A volume per atom of 27.262 Å³, to within 0.300 Å³, is wanted from among 12 crystals that contain sulfur. The volume per atom is worked out in VASP with r2SCAN, one crystal at a time.

The table lists the mean atomic mass of each candidate, which is already known.

| candidate | structure | mean atomic mass (u) |
|---|---|---|
| Zn2SeS | R3m | 60 |
| GaTl3S4 | I422 | 101 |
| GaTlTeS | Fmmm | 108 |
| SiGeSn2Se4S4 | C2 | 65 |
| Mg3Zn3Te5S | P3m1 | 78 |
| AlCdSbS | R3m | 73 |
| WSO6 | P4mm | 39 |
| PtSnSeS3 | Ima2 | 81 |
| SrAs2S6 | P-31m | 48 |
| MgCd3S4 | Amm2 | 61 |
| Mg4SnSe3S2 | R-3m | 52 |
| Cu2HgSnS4 | I-42m | 72 |

Earlier results for crystals that contain sulfur show that those with a higher mean atomic mass mostly have a larger volume per atom. This guides the choice here, though the rule is drawn from crystals that contain sulfur only. Starting with Mg3Zn3Te5S, the result is 29.159 Å³. Above the target, so the search moves to a lower mean atomic mass. Cu2HgSnS4, with 72 u, gives 21.347 Å³. Since the value is too low, AlCdSbS is chosen for its higher mean atomic mass of 73 u. Its result is 27.415 Å³. This is the crystal that was looked for, so the search ends here.